This search asks which of 12 crystals that contain germanium reaches a shear modulus of 49 GPa, within 4 GPa. The shear modulus is computed for a single candidate at each step, with PBE+D3(BJ) in CP2K 2026.2. For each candidate, the volume per atom is known from earlier calculations and appears below.

| candidate | structure | volume per atom (Å³) |
|---|---|---|
| SrGe2PbO6 | P4/mmm | 11.68 |
| CsRbGeF6 | F-43m | 19.59 |
| SrCaGe2O6 | P4/mmm | 11.14 |
| Ge3C | P3m1 | 17.50 |
| Ge2N2O | Cmc2_1 | 13.86 |
| Ge2N2O | Imm2 | 13.80 |
| GeSn2C | P-4m2 | 22.27 |
| Ba3Ge2 | P4_32_12 | 34.80 |
| CdGeCl6 | R3 | 25.20 |
| GePb4C3 | P-43m | 22.41 |
| GeSnS4 | I4_1/a | 23.62 |
| Ge3Pb | P3m1 | 27.57 |

Among crystals that contain germanium, a larger volume per atom has mostly gone with a lower shear modulus in earlier results, which helps us decide what to try. First up is SrCaGe2O6. Its shear modulus is 119 GPa. Too high. We move to CdGeCl6, whose volume per atom is larger at 25.20 Å³, and get 8 GPa. Drawing a straight line through the two latest results suggests a volume per atom of about 20.01 Å³. The closest remaining candidate is CsRbGeF6 (19.59 Å³), which gives 7 GPa. Against expectation, CsRbGeF6 ends up further from the target. The volume per atom is only part of the picture, and the search continues. We need to go up, so we try a smaller volume per atom: Ge2N2O (Imm2) at 13.80 Å³, which gives 51 GPa. That matches the target of 49 GPa, so this is the crystal we were looking for, found after four runs.